Finding the pressure at which the lattice parameter a of TiNbO4 (P-4m2) is 3.436 Å, within 0.001 Å, took several PBEsol calculations in the unnamed plane-wave code, which I describe below. I should add that I can only run the calculations at 0, 1.5, 3 and 6 GPa and at nothing in between.

To begin with I tried 0 GPa, which gave 3.448 Å.

Since the value was too high and pressure usually shortens the lattice parameters, the sensible next step was 3 GPa. It gave 3.436 Å. Since this lies within the tolerance, the search was complete after two runs.